Dependence of the mean nearest-neighbour distance of Zn7Se3S4 (R3m) on biaxial strain in the (0001) plane

A target mean nearest-neighbour distance of 2.3558 Å for Zn7Se3S4 (R3m), within 0.0008 Å, is approached by varying the biaxial strain in the (0001) plane, with each run computed using r2SCAN in VASP. Calculations were restricted to -0.8, 0, +0.8 and +1.6 %.

A value of 2.3671 Å results from the initial calculation at +0.8 %. Because stretching a crystal usually moves its atoms apart and the current value was too high, 0 % was chosen for the next run, giving 2.3617 Å. Linear estimation based on the last two runs gives a setting of about −0.87 %. The run at −0.8 %, the closest available, results in 2.3563 Å. The tolerance is therefore satisfied, and the search was completed after three runs.